Task for Si7Sn (P-43m): tune the biaxial strain in the (001) plane until the volume per atom hits 22.380 Å³, within 0.030 Å³. All runs use PBE in VASP 6.6.1. The setup allows runs at -1, -0.5, 0, +0.5 and +1 % and at no other settings.

The run at 0 % gives 22.089 Å³.
The current value is too low. Because stretching a crystal usually gives it more volume, the search continues with +1 % and gets 22.360 Å³.
This is within the tolerance, so the search stops here.